Which of 15 crystals of space group P4/mmm that contain nickel has a density of states near the Fermi level of 0.619 states/eV per atom, within 0.040 states/eV per atom? Candidates are calculated one after another with PBE in FLEUR MaX-R8.1. All structures were first relaxed with PBEsol.

Each candidate's mean atomic mass, known beforehand, is given in the following table.

\begin{tabular}{lr}
\hline
candidate & mean atomic mass (u) \\
\hline
MnFe2Ni3 & 57 \\
Mn3NiAs & 60 \\
Al4CoNi3 & 43 \\
Zr2NiPt & 109 \\
Mn3NiN & 48 \\
NiPt2Ru & 137 \\
Fe2NiRu & 68 \\
Mn3NiP & 51 \\
CoNiW2 & 121 \\
NiAgRu2 & 92 \\
ZnNi & 62 \\
Ni3PtGe4 & 83 \\
NiWSi2 & 75 \\
Mn5Co4Ni & 57 \\
NiPdSi4 & 46 \\
\hline
\end{tabular}

Earlier results for crystals of space group P4/mmm that contain nickel show that those with a higher mean atomic mass mostly have a higher density of states near the Fermi level. This guides the choice among the candidates. The search opens with Mn3NiN, whose density of states near the Fermi level comes out as 0.831 states/eV per atom. With the result too high, Al4CoNi3 is chosen for its lower mean atomic mass of 43 u. It returns 0.625 states/eV per atom. With this result, the crystal sought has been found, and the search stops after two runs.